# Screening crystals of two elements for a given basal-plane Drude plasma energy

The aim is to find, among 9 crystals of two elements, one with a basal-plane Drude plasma energy of 5.6 eV, within 0.2 eV. Candidates are calculated one after the other with PBE in SIESTA.

Earlier calculations give the Fermi velocity of each candidate:

```
candidate  structure  mean Fermi velocity (×10⁵ m/s)
NbIr          P4/mmm                           6.057
MgB2          P6/mmm                           8.312
AlAg        I4_1/amd                          10.427
ZrH         P4_2/mmc                           3.117
CaLa          P4/mmm                           3.154
IrRu         WC type                           5.075
LiTi2         I4/mmm                           2.896
NiCu         WC type                           3.283
LiIr         WC type                           4.160
```

Previous results on crystals of two elements indicate that the basal-plane Drude plasma energy is mostly higher when the Fermi velocity is higher. This trend directs the search.

First, AlAg is calculated. Result: 8.5 eV.

The value is too high. The candidate NbIr has a lower Fermi velocity, 6.057 ×10⁵ m/s, and its result is 7.7 eV.

Too high. A crystal with a lower Fermi velocity is chosen, NiCu (3.283 ×10⁵ m/s), and gives 5.7 eV.

The crystal meets the criterion, so no further candidate is needed. Total: three runs.